Finding the biaxial strain in the (001) plane at which TiV3O8 (P2/m) reaches a set mean nearest-neighbour distance

Goal: a mean nearest-neighbour distance of 1.8961 Å for TiV3O8 (P2/m), within 0.0005 Å, by adjusting the biaxial strain in the (001) plane. All runs use PBEsol in VASP. Runs are possible at -2.25, -1.5, -0.75 and 0 %, and at no settings outside this list.

Starting at -0.75 %, I get 1.8995 Å. So far the result has been too high. Stretching a crystal usually moves its atoms apart, which is why I chose -2.25 % for the next run. The result was 1.8931 Å.

A linear estimate from the last two runs puts the target near -1.55 %, so I run at -1.5 %, the closest setting available. It gives 1.8961 Å. This result is close enough to the target of 1.8961 Å, and I end the search after three runs.